I want the pressure at which Ga3Au (Pm-3n) has a density of 9.786 g/cm³, to within 0.060 g/cm³. To find it, I run r2SCAN+SOC calculations in the unnamed code. Only the following settings can be computed: 0, 2.5, 5 and 10 GPa.

My first calculation is at 0 GPa, and the result is 9.616 g/cm³. With the value too low, I use the fact that pressure raises the density and pick 5 GPa next. This gives 10.182 g/cm³. A straight line through the last two runs reaches the target at about 1.5 GPa. The nearest available setting is 2.5 GPa, which gives 9.919 g/cm³. The results for 0 GPa and 2.5 GPa lie on either side of the target of 9.786 g/cm³, and there is no setting between them. Neither is within the tolerance. The closer one is 2.5 GPa, with 9.919 g/cm³. By linear interpolation the target corresponds to about 1.4 GPa.

For reference, here are all the runs described above, in the order they were carried out.

| pressure (GPa) | density (g/cm³) |
|---|---|
| 0 | 9.616 |
| 5 | 10.182 |
| 2.5 | 9.919 |